Target shear modulus among crystals of space group R-3m

Which of 11 crystals of space group R-3m has a shear modulus of 28.9 GPa, within 2.0 GPa? Shear modulus is calculated for one candidate at a time with SevenNet-0 in SevenNet. Table: volume per atom per candidate, from earlier calculations.

```
candidate	volume per atom (Å³)
VNi4Si10	13.7
NaPd4Sb2	20.3
Pb2SeS	28.6
Sr2Ir3O8	14.4
Ge2SeS	21.7
Sn2SeS	26.4
Ti2MnNi3O8	11.0
ZnCdO2	11.9
Zr4C3O	12.9
YGa4N5	10.8
Zn2AlGa3O8	10.5
```

Earlier results for crystals of space group R-3m show that those with a larger volume per atom mostly have a lower shear modulus. This guides the choice of candidates.

Candidate 1: YGa4N5, result 72.0 GPa.

This is too high, so a crystal with a larger volume per atom is next: NaPd4Sb2, with 20.3 Å³. It gives 12.7 GPa.

The result falls short of the target. The next choice, Sr2Ir3O8, has a smaller volume per atom of 14.4 Å³ and gives 29.2 GPa.

This crystal is the one that was looked for.